# Target volume per atom of TiSe2 (CdI2 type) and the biaxial strain in the (0001) plane that yields it

Calculations with PBE+D3(BJ) in VASP determine at which biaxial strain in the (0001) plane the volume per atom of TiSe2 (CdI2 type) comes to 19.9 Å³ within 0.1 Å³. The available settings are limited to -3.6, -2.4, -1.2 and 0 %.

The search begins at 0 %, which gives 20.5 Å³. The current value is too high. Since stretching a crystal usually gives it more volume, the next run uses −1.2 % and gives 20.1 Å³. Since the previous step falls short, we proceed in the same direction to −3.6 %, which yields 19.5 Å³. The last two runs define a straight line that meets the target at about −2.0 %. We therefore calculate at −2.4 %, the nearest option, which gives 19.8 Å³. The result meets the target of 19.9 Å³ within the tolerance, so the search stops after four runs.